Finding the biaxial strain in the (001) plane at which La2Hg3Pt3 (Amm2) reaches the wanted volume per atom

My goal was a volume per atom of 22.18 Å³ for La2Hg3Pt3 (Amm2), within 0.01 Å³, by adjusting the biaxial strain in the (001) plane. I did the calculations in CP2K at the PBEsol level. The settings available to me are -2.4, -1.6, -0.8 and 0 %, and nothing in between.

The first calculation was at -2.4 %. It came out at 22.10 Å³.

The last result was too low, and since stretching a crystal usually gives it more volume, -0.8 % was the sensible next setting. That run gave 22.28 Å³.

The last two runs, joined by a straight line, point to about -1.69 %. I went with -1.6 %, the closest I could do, which gave 22.19 Å³.

Close enough to the target, so I stopped here.